I wanted to find the biaxial strain in the (0001) plane at which AlAgPt3O8 (R3m) has a strain normal to the plane of -2.065 % (tolerance 0.200 %), so I ran MACE with MACE-MPA-0+D3(BJ) at several settings. The settings available to me are -2, -1, +1 and +2 %, and nothing in between.

Starting at -1 %, I got a value of 0.943 %. The value so far was too high. Since a crystal that is stretched in a plane usually gets thinner across it, I knew which side to go to, and the next run at +2 % gave -1.970 %. Close enough to the target, so I stopped here.